The task is to find the biaxial strain in the (001) plane at which BaSrTi2O6 (Fm-3m) has a density of 5.695 g/cm³. A deviation of 0.020 g/cm³ is allowed. Each run is a calculation with PBE, done in Quantum ESPRESSO 7.5. Only the following settings can be computed: -4.5, -3, -1.5 and 0 %.

Start with 0 %. The calculation returns 5.468 g/cm³. We have a value that is too low. It is known that stretching a crystal usually lowers its density. This points to −3 % as the next setting. That run gives 5.681 g/cm³. The target of 5.695 g/cm³ is reached within the tolerance. The search ends after two runs.